The task is to find the biaxial strain in its plane at which Sn2CO2 (single layer) has a mean nearest-neighbour distance of 2.051 Å, to within 0.002 Å. The calculations use MACE-MPA-0+D3(BJ) in MACE 0.3.16. Keep in mind that runs are possible only at 0, +1.5, +3 and +6 %.

We begin with 0 %, which gives 2.038 Å. The value so far is too low. Since stretching a crystal usually moves its atoms apart, the next run uses +1.5 %, which gives 2.042 Å.

A linear estimate from the last two runs puts the target near +4.9 %. We run at +6 %, the closest available setting, and get 2.057 Å. The linear estimate from the two latest results is about +4.2 %. The closest setting to that is +3 %, which gives 2.047 Å. The target of 2.051 Å falls between the results for +3 % and +6 %, but both miss it by more than the tolerance. Of the two, +3 % is closer, giving 2.047 Å. Interpolating linearly between them, we would reach 2.051 Å at about +4.2 %.